Calculations with PBEsol in VASP were used to find the biaxial strain in the (0001) plane at which MgNiO2 (R-3m) has a density of 5.11 g/cm³, within 0.01 g/cm³. The accessible settings are restricted to -2.4, -1.2, 0, +1.2 and +2.4 %.

The first run, at 0 %, gave 5.26 g/cm³.

So far the result is too high. It is known that stretching a crystal usually lowers its density. The search therefore moves to +1.2 %. There the value is 5.18 g/cm³.

From the last two runs, a linear estimate puts the target at about +2.2 %. The run at the nearest setting, +2.4 %, yielded 5.11 g/cm³.

This meets the tolerance. In total, the search required three runs.